Matching a target change in volume per atom within a set of indium-doped crystals

Calculations with PBE in VASP, performed for one candidate at a time, were used to find which of 12 indium-doped crystals has a change in volume per atom of 1.6 %, within 0.1 %. The distance to the site's neighbours of each candidate, known from earlier calculations, is listed in the following table.

```
candidate	crystal structure	defect	mean distance to neighbours (Å)
HfSn3S8	R-3m	In-doped, cell of 24 atoms	2.6604
Ti2ZnPd	P4mm	In-doped, cell of 32 atoms	2.9609
ZnSiN2	P3m1	In-doped, cell of 36 atoms	2.1061
Mg2Al3GaO8	C2/m	In-doped, cell of 28 atoms	2.1735
ScCuSi	P-62m	In-doped, cell of 27 atoms	2.7300
MnPt3	Cu3Au type	In-doped, cell of 32 atoms	2.8345
IrRu	R-3m	In-doped, cell of 32 atoms	2.7906
CdSnS3	R-3	In-doped, cell of 30 atoms	2.6154
Mg2TiGeO6	R3	In-doped, cell of 40 atoms	2.1665
NaAgSn	P6_3/mmc	In-doped, cell of 36 atoms	3.1747
Zn2Hg2SeS3	P3m1	In-doped, cell of 48 atoms	2.6381
SiC	P6_3mc	In-doped, cell of 32 atoms	2.1321
```

For indium-doped crystals, earlier results indicate that the change in volume per atom is mostly smaller where the distance to the site's neighbours is larger. This served as a guide in the search. With In-doped Mg2Al3GaO8 as the first candidate, the change in volume per atom is 5.0 %. Next, In-doped Ti2ZnPd was chosen for its larger distance to the site's neighbours of 2.9609 Å, since the previous value was too high. It yields 1.5 %. Accordingly, this is the crystal being sought, found after two runs.